## Finding the biaxial strain in the (0001) plane that gives LaYO3 (P-3m1) a chosen band gap

Using the unnamed code with LDA, we search for the biaxial strain in the (0001) plane at which LaYO3 (P-3m1) reaches a band gap of 3.82 eV, within 0.01 eV. Calculations are available only at the following settings: -1.6, -0.8, 0, +0.8 and +1.6 %.

We start at 0 % and obtain 3.79 eV.

Too low, then. One result alone does not show the direction, so the next run is at -0.8 %. The result is 3.82 eV.

This meets the target. At -0.8 % the value is 3.82 eV, and the search took two runs.